**Finding a crystal with a set ionisation energy among films with (10-10) faces**

Which of 8 films with (10-10) faces has an ionisation energy of 4.3 eV, within 0.1 eV? The search answers this by calculating one candidate at a time with PBEsol in Quantum ESPRESSO. Previous calculations provide the band gap of all candidates. The table below lists them.

| candidate | crystal structure | film | band gap (eV) |
|---|---|---|---|
| YF3(10-10) | P-3m1 | 13.6 Å | 7.21 |
| Al4As3P(10-10) | – | 14 Å, P at the surface | 1.50 |
| CdPbSe2(10-10) | P6_3mc | 11.0 Å | 1.23 |
| AlInO3(10-10) | P6_3/mmc | 8.5 Å | 1.42 |
| Sc2AlN3(10-10) | P-3m1 | 10.7 Å | 0.95 |
| YAuO2(10-10) | P6_3/mmc | 6.1 Å | 2.79 |
| ZnHgSe2(10-10) | P6_3mc | 3.6 Å | 0.91 |
| NaS(10-10) | P-62m | 4.4 Å | 1.02 |

Within films with (10-10) faces, the ionisation energy is mostly higher where the band gap is larger. This rule from earlier results directs the search. A first calculation for NaS(10-10) yields an ionisation energy of 3.4 eV. The result is too low. So the search turns to a larger band gap. The choice is YAuO2(10-10), at 2.79 eV. Its result is 5.6 eV. By a straight line through the last two points, the target lies near a band gap of 1.74 eV. Of the candidates left, Al4As3P(10-10) is closest, with 1.50 eV. It yields 5.5 eV. The result is too high. So the search turns to a smaller band gap. The choice is CdPbSe2(10-10), at 1.23 eV. Its result is 5.3 eV. This search found no crystal that meets the target of 4.3 eV. After four runs, the expected band gap lies between 1.02 eV and 1.23 eV. None of the candidates not yet tried has a value there. The closest result came from NaS(10-10), at 3.4 eV.